**Finding the biaxial strain in the (001) plane at which HfTiSi2 (P2_1/m) reaches a set volume per atom**

Question: which biaxial strain in the (001) plane gives HfTiSi2 (P2_1/m) a volume per atom of 15.46 Å³, within 0.03 Å³? It is answered by runs with PBEsol in VASP 6.6.1. The setting must be one of -1.2, 0, +1.2 and +2.4 %, as no other runs are possible.

The first run, at 0 %, gives 15.67 Å³. So far the result is too high, and stretching a crystal usually gives it more volume. This points to −1.2 % as the next setting. It gives 15.46 Å³. Here the result meets the target of 15.46 Å³ within the tolerance, and the search is finished.